We search 11 films that contain yttrium for a minimum direct gap of 2.94 eV within 0.10 eV. The minimum direct gap of each candidate is calculated separately with PBEsol in GPAW 26.7.0. Previous calculations give the mean nearest-neighbour distance of all candidates. They are shown in the following table.

| candidate | crystal structure | film | mean nearest-neighbour distance (Å) |
|---|---|---|---|
| Y4TeSeC2(11-20) | – | 7 Å, Te at the surface | 2.458 |
| Y2TeO6(10-11) | R-3 | 14.7 Å | 1.969 |
| YAgTe2(100) | P-42_1m | 17.3 Å | 2.828 |
| YCuTe2(11-20) | P3m1 | 8.6 Å | 2.636 |
| YAl2N3(110) | Cmc2_1 | 15.0 Å | 1.932 |
| YAlN2(11-20) | R-3m | 8.0 Å | 2.059 |
| YAsO4(110) | I4_1/amd | 7.5 Å | 1.806 |
| YVO4(110) | I4_1/amd | 5.0 Å | 1.795 |
| Y2TeO2(100) | I4/mmm | 7.8 Å | 2.320 |
| YN(001) | rock salt | 4.9 Å | 2.242 |
| YIn2N3(010) | Immm | 7.2 Å | 2.312 |

We rely on a trend found in earlier results for films that contain yttrium. A larger mean nearest-neighbour distance there mostly comes with a smaller minimum direct gap. This trend informs which candidate to try.

1. Candidate 1 is YCuTe2(11-20). Its minimum direct gap is 1.20 eV.
2. This result is too low, so the next candidate should have a smaller mean nearest-neighbour distance. It is YAlN2(11-20), with a mean nearest-neighbour distance of 2.059 Å, and gives 0.97 eV.
3. Contrary to the expected trend, YAlN2(11-20) lies further from the target. The mean nearest-neighbour distance alone does not decide the outcome. Since the value is too low, YVO4(110) is taken next for its smaller mean nearest-neighbour distance of 1.795 Å. The result is 3.12 eV.
4. A linear estimate gives a mean nearest-neighbour distance of about 1.817 Å. Among the remaining candidates, YAsO4(110) comes closest at 1.806 Å. It gives 3.47 eV.
5. The result for YAsO4(110) moved away from the target, against the rule of thumb. The mean nearest-neighbour distance is therefore not all that counts. Since the value is too high, Y2TeO6(10-11) is taken next for its larger mean nearest-neighbour distance of 1.969 Å. The result is 2.93 eV.

This crystal meets the target within the tolerance. The search is complete.